This example searches 15 crystals that contain carbon for a mean nearest-neighbour distance of 2.015 Å, within 0.030 Å. Using VASP with rev-vdW-DF2, we calculate the candidates one by one. The mean atomic mass is already known for every candidate and is listed in the table below.

```json
[
  {"candidate": "Zr3Ta3Ge2C4 (P3m1)", "mean atomic mass (u)": 84},
  {"candidate": "TiC (rock salt)", "mean atomic mass (u)": 30},
  {"candidate": "CaFeCO2 (P4/mmm)", "mean atomic mass (u)": 28},
  {"candidate": "Ta3AlC (Pm-3m)", "mean atomic mass (u)": 116},
  {"candidate": "TaSnPbC (R3m)", "mean atomic mass (u)": 130},
  {"candidate": "GePb4C3 (Pmm2)", "mean atomic mass (u)": 117},
  {"candidate": "Si3Ge2PbC2 (R3m)", "mean atomic mass (u)": 58},
  {"candidate": "SiCO4 (Cmmm)", "mean atomic mass (u)": 17},
  {"candidate": "GaMo2C (R3m)", "mean atomic mass (u)": 68},
  {"candidate": "HfTa3C4 (I4/mmm)", "mean atomic mass (u)": 96},
  {"candidate": "NbSi7Ge4C4 (P3m1)", "mean atomic mass (u)": 39},
  {"candidate": "Ge2Te5SeC (P3m1)", "mean atomic mass (u)": 97},
  {"candidate": "HfSiSnC (Pmm2)", "mean atomic mass (u)": 84},
  {"candidate": "GeSnC2 (P3m1)", "mean atomic mass (u)": 54},
  {"candidate": "Si2Te5SeC (P3m1)", "mean atomic mass (u)": 87}
]
```

For crystals that contain carbon, a higher mean atomic mass has mostly gone together with a larger mean nearest-neighbour distance in earlier results. We use this to decide which candidate to try.

The first candidate is HfSiSnC, with a mean nearest-neighbour distance of 2.176 Å. This is too high, so a crystal with a lower mean atomic mass comes next: Si3Ge2PbC2, with 58 u. It gives 2.163 Å. Too high. NbSi7Ge4C4, with a lower mean atomic mass of 39 u, comes next. It yields 2.127 Å. This is above the target. A lower mean atomic mass should help. CaFeCO2 has a mean atomic mass of 28 u, and its result is 2.029 Å. Since the result lies within the tolerance of the target, this is the crystal we were searching for.